## Finding the pressure that gives Li2O (antifluorite) a chosen mean nearest-neighbour distance

We want the mean nearest-neighbour distance of Li2O (antifluorite) to come to 1.9874 Å, within 0.0020 Å, and ask which pressure achieves this. The answer comes from rigid-ion Morse calculations in LAMMPS. The choice is restricted to 0, 3, 6 and 9 GPa, since these are the only settings at which a run can be made.

At 9 GPa, the starting point, the result is 1.9625 Å. So far the value is too low. Physics gives a clear hint here: pressure usually brings the atoms closer together. Following that hint, we move to 3 GPa and obtain 1.9871 Å. This meets the tolerance, and no further runs are needed.